The task: find the number of layers at which As2Te3 (C2/m) has an electron affinity of 3.942 eV, give or take 0.010 eV. Each trial is an HSE06@PBE calculation run in GPAW 26.7.0. Keep in mind that the geometries come from an earlier relaxation with PBE+D3(BJ). For this exercise, a calculation can be done at 1, 2, 3 and 4 layers, but not in between or beyond these values.

We start at 2 layers. The result is 4.026 eV. Too high so far. To see which way the value moves, we make a second run at 3 layers, which gives 4.102 eV. That step was in the wrong direction, so we try 1 layer instead. It gives 3.942 eV. That is close enough to the target of 3.942 eV, and we can stop.